# Share of Y replaced by La required for a given volume per atom of Y3ScO6 (R3)

Calculations with AM05 in SIESTA determine which share of Y replaced by La brings the volume per atom of Y3ScO6 (R3) to 14.37 Å³, within 0.10 Å³. The settings at which a run can be performed are 0, 33.3, 66.7 and 100 %, and no intermediate values are available.

At 100 %, the first calculation yields 15.54 Å³.

Because the starting setting lies at the edge of the range and its result is too high, the remaining settings all lie on one side. Of these, 66.7 % is run next and yields 14.42 Å³.

The value is within the tolerance. The search ends.